The minimum direct gap of crystals that contain cadmium and the choice of a candidate

This search covers 11 crystals that contain cadmium. The target is a minimum direct gap of 0.46 eV, within 0.06 eV, calculated with LDA (VWN) in FLEUR MaX-R8.1 for one candidate at a time. Before these calculations, the structures were relaxed with r2SCAN, which is not the method used here.

For all candidates the mean atomic mass is known in advance, as listed here.

| candidate | structure | mean atomic mass (u) |
|---|---|---|
| Zn2Cd2SeS3 | P3m1 | 66.34 |
| Ga2CdSe4 | I-4 | 81.11 |
| CdTe | wurtzite | 120.00 |
| BeCd2Se3 | P3m1 | 78.46 |
| CdCl2 | Pbcn | 61.10 |
| Cd4Se3S | P-43m | 89.83 |
| AlTlCdTe4 | I-4 | 122.02 |
| MgCdO2 | Pmmn | 42.18 |
| Zn3Cd3Se2S4 | P3m1 | 68.30 |
| MgCdO2 | P4/mmm | 42.18 |
| Mg2ZnCdO4 | R-3m | 36.30 |

Within crystals that contain cadmium, earlier data show that crystals with a higher mean atomic mass mostly have a smaller minimum direct gap. This is used to direct the search.

The calculation for CdCl2, the first candidate, gives a minimum direct gap of 2.18 eV. The value lies above the target. The next candidate has a higher mean atomic mass: CdTe, at 120.00 u, which gives 0.43 eV. This lies within the tolerance of the target, and the crystal is the one looked for. The search ends after two runs.